At which biaxial strain in the (001) plane does the volume per atom of Li4NiPdAs4 (C2/m) come to 17.213 Å³, within 0.020 Å³? I used PET-OMAD-S calculations in UPET 0.3.1 to find out. Calculations are possible at -1, -0.5, 0, +0.5 and +1 % only, and at no other setting.

A first calculation at −0.5 % gives 16.962 Å³. The current value is too low. From physics, stretching a crystal usually gives it more volume. The next setting is therefore +0.5 %, and there the value is 17.219 Å³. With this result the search is finished, after two runs in total. From an interpolation between the runs, I estimate that exactly 17.213 Å³ is reached near +0.477 %.